## A target linear thermal expansion coefficient at 300 K: choosing among crystals of three elements

Here the search runs over crystals, not settings: 12 crystals of three elements, each calculated in turn with PET-OMAD-S in UPET, until one has a linear thermal expansion coefficient at 300 K of 13.21 ×10⁻⁶/K within 0.80 ×10⁻⁶/K. The table below lists the shear modulus of every candidate, taken from earlier calculations.

```
candidate  structure  shear modulus (GPa)
Y2ZnCu       Heusler                 31.6
TiRu2Si       P4/mmm                136.8
MgPdF6           R-3                 29.2
Sc3AuRh2       P-3m1                 35.0
TiTaMo2      Heusler                 34.4
K4ZnP2          R-3m                  8.3
GaB3P4         P-43m                 95.8
ZrAl2B6         R-3m                140.5
LaB2C2        P4/mbm                106.5
YInCu2       Heusler                 36.8
Al2InAs3        P3m1                 30.6
IrSbSe         P2_13                 76.7
```

Earlier results show a rule for crystals of three elements: if the shear modulus is higher, the linear thermal expansion coefficient at 300 K is mostly smaller. The choice follows this rule.

1. First comes TiTaMo2: 7.53 ×10⁻⁶/K.
2. This lies below the target. A crystal with a lower shear modulus comes next, namely K4ZnP2 (8.3 GPa), and the result is 28.07 ×10⁻⁶/K.
3. Fitting a straight line to the last two points suggests a shear modulus of about 27.2 GPa. The candidate closest to that is MgPdF6 (29.2 GPa): 24.36 ×10⁻⁶/K.
4. Since the value is too high, the next candidate has a higher shear modulus: Y2ZnCu with 31.6 GPa, giving 13.33 ×10⁻⁶/K.

This is the crystal we were looking for.